Searching crystals that contain indium for a chosen band gap

The question is which of 15 crystals that contain indium has a band gap of 4.5 eV, within 0.2 eV. The band gap is calculated for one candidate at a time with B3LYP in VASP 6.6.1. These calculations start from structures relaxed with PBEsol.

For each candidate, the mean atomic mass is known in advance:

```
candidate            mean atomic mass (u)
ScInN2 (Pmm2)                        46.9
AlGaIn2P4 (R3m)                      56.3
MgIn2O4 (spinel)                     45.4
Al3Ga2InSb6 (Cm)                     88.8
AlIn2N3 (P3m1)                       49.8
Al3InN4 (Cm)                         31.5
AlInO3 (R3c)                         38.0
YInN2 (Cmmm)                         57.9
InH3O3 (P6_3/m)                      23.7
AlGa2InO6 (R3)                       37.7
Al2GaInO6 (R3)                       33.5
AlGaInSb3 (P3m1)                     96.1
AlGaInN3 (P3m1)                      42.3
NaIn3Sb2Te2 (P-4m2)                 108.3
In2AsP (R3m)                         83.9
```

For crystals that contain indium, the mean atomic mass and the band gap tend to move in opposite directions. A higher mean atomic mass usually means a smaller band gap. The search uses this pattern. First, YInN2 is calculated. It gives 2.1 eV. The result falls short. Next comes Al3InN4, with a lower mean atomic mass of 31.5 u. The calculation gives 4.0 eV. The linear estimate from the last two results is a mean atomic mass of roughly 24.6 u. InH3O3, with 23.7 u, is the closest of those left, and its result is 4.5 eV. The crystal matches the target within the tolerance. No further candidates are needed.